## Searching crystals that contain arsenic for a target effective hole mass

We want a crystal with an effective hole mass of 0.273 mₑ, give or take 0.005 mₑ, from a set of 10 crystals that contain arsenic. Each candidate gets its own mBJ calculation in VASP. All structures had been relaxed with PBEsol before these calculations.

From earlier calculations, we already know the band gap of every candidate. The table lists them.

\begin{tabular}{lr}
\hline
candidate & band gap (eV) \\
\hline
AlBAsN (R3m) & 1.15 \\
AlGa2InSb2As2 (Pm) & 0.69 \\
Ca12As3PN4 (Pm) & 1.70 \\
BaMg2As2 (P-3m1) & 1.68 \\
Al4SbAs3 (R3m) & 1.30 \\
B3SbAsP (P3m1) & 0.91 \\
AlIn2AsP2 (I-4m2) & 1.78 \\
K3Na3Au6As4 (Cm) & 0.94 \\
Al2GaAsP2 (I-4m2) & 2.29 \\
AlIn2As3 (Cm) & 1.23 \\
\hline
\end{tabular}

The choice is guided by earlier results for crystals that contain arsenic. There, crystals with a larger band gap mostly had a larger effective hole mass.

1. For Al2GaAsP2, the first candidate, the calculation gives 0.336 mₑ.
2. That is above the target. A crystal with a smaller band gap should help, so AlIn2AsP2 (1.78 eV) is next, giving 0.271 mₑ.

This is the crystal we were looking for, so the search stops here.